Which strain along [001] under uniaxial stress gives W5Te8 (C2/m) a uniaxial stress of -0.84 GPa, within 0.20 GPa? Each run is an r2SCAN calculation in VASP. Only the settings -1.5, -0.75, +0.75 and +1.5 % are open for runs.

Run 1 at +1.5 % yields 1.70 GPa. So far the result is too high. Because more stretching needs more tensile stress, the search moves to -0.75 %. The result there is -0.94 GPa. This meets the target within the tolerance, and no further runs are needed. Interpolated, the setting for exactly -0.84 GPa is about -0.665 %.